Among 15 crystals that contain germanium, we seek one whose maximum zone-centre phonon frequency without LO shift equals 129 cm⁻¹ within 20 cm⁻¹. The maximum zone-centre phonon frequency without LO shift is computed with PET-OMAD-S in UPET 0.3.1, for a single candidate per run. We already know the mean atomic mass of all candidates, as listed here.

| candidate | structure | mean atomic mass (u) |
|---|---|---|
| Ge11Pb | P3m1 | 84 |
| Ge2SeS | P4/mmm | 64 |
| GeSn | Fmmm | 96 |
| Si4GeSn | Cm | 51 |
| Ge3Sn3N8 | R-3m | 49 |
| MgGeBiP | R3m | 84 |
| InGeBiTe4 | I-4m2 | 130 |
| ScAuGe | half-Heusler | 105 |
| TiNbSi2Ge2 | F222 | 57 |
| Si4Ge5Sn | Cm | 59 |
| Li2Ge5 | P4/mbm | 54 |
| Si6GeSn | R3m | 45 |
| Ge5As3 | Pm-3m | 73 |
| Si7Ge3C4 | Cm | 33 |
| Si5Ge4Sn3C4 | P3m1 | 52 |

The choice is guided by earlier results for crystals that contain germanium. In those, crystals with a higher mean atomic mass mostly show a lower maximum zone-centre phonon frequency without LO shift.

The first calculation, for MgGeBiP, gives 393 cm⁻¹. The value exceeds the target. A candidate with a higher mean atomic mass is ScAuGe (105 u), and its result is 230 cm⁻¹. The result is above the target. We therefore choose a candidate with a higher mean atomic mass, namely InGeBiTe4 (130 u), and obtain 125 cm⁻¹. Hence this crystal is the one we set out to find, and the search ends.